The question here is at which pressure the band gap of Mg2Si (antifluorite) reaches 0.28 eV, within 0.01 eV. Calculations with PBE in SIESTA 5.4.2 are used to answer it. Only the settings 0, 1.5, 3 and 4.5 GPa can be used for the calculations.

At 0 GPa, the first calculation gives 0.32 eV.

The starting setting sat at the edge of what is available, and the value it produced is too high. That leaves only settings on one side. Running 3 GPa next gives 0.25 eV.

A linear estimate from the last two runs puts the target at about 1.7 GPa. We run the nearest available setting, 1.5 GPa, and get 0.28 eV.

This meets the tolerance, and no further runs are needed.